## Screening of crystals that contain zirconium for a wanted minimum direct gap

The search concerns 16 crystals that contain zirconium, of which one with a minimum direct gap of 3.4 eV (within 0.2 eV) is wanted. Each minimum direct gap is calculated separately with r2SCAN+SOC in the unnamed code.

Values of the volume per atom, obtained in earlier calculations, are given for each candidate in the following table.

```
candidate           volume per atom (Å³)
ZrZnSeC (P3m1)                     19.64
ZrCdSeC (P3m1)                     22.85
Zr3HfO8 (P4/mmm)                   10.93
CaZrSeC (P3m1)                     26.26
ZrIn2F6 (C2/m)                     19.34
ZrO2 (Pbca)                        13.35
ZrSi2O6 (C222)                     17.04
ZrSF2 (P4/mmm)                     21.25
ZrHfO4 (I4_1/a)                    11.19
Ba2ZrTiO6 (P4/mmm)                 13.78
KZr2BiO6 (Fm-3m)                   14.19
Ba2ZrSnO6 (Fm-3m)                  14.46
ZrHf3O8 (P-4m2)                    11.14
ZrHf3O8 (I-42m)                    11.14
Sr2ZrSnO6 (Fm-3m)                  13.80
ZrO2 (I4/m)                        14.42
```

Among crystals that contain zirconium, a smaller minimum direct gap is mostly seen where the volume per atom is larger, according to earlier results. This guides the selection.

The search starts with ZrHfO4, giving 4.9 eV. Since the target has been exceeded, Ba2ZrSnO6 is chosen for its larger volume per atom of 14.46 Å³, and it gives 4.8 eV. As the value is too high, ZrSi2O6 is calculated next, its volume per atom being larger at 17.04 Å³. The result is 5.8 eV. The value obtained for ZrSi2O6 does not follow the expected tendency and moves away from the target. The volume per atom alone is thus not decisive, and the search proceeds. As the value is too high, ZrCdSeC is calculated next, its volume per atom being larger at 22.85 Å³. The result is 1.3 eV. With a straight line through the last two results, the target is placed at a volume per atom of about 20.14 Å³. Of the candidates left, ZrZnSeC is nearest, at 19.64 Å³, and the result is 0.9 eV. Contrary to the rule of thumb, ZrZnSeC gives a value further from the target, which shows that the volume per atom is not the only factor. The search goes on. As the value is too low, ZrIn2F6 is calculated next, its volume per atom being smaller at 19.34 Å³. The result is 3.3 eV. This crystal matches the target of 3.4 eV, and the search is stopped.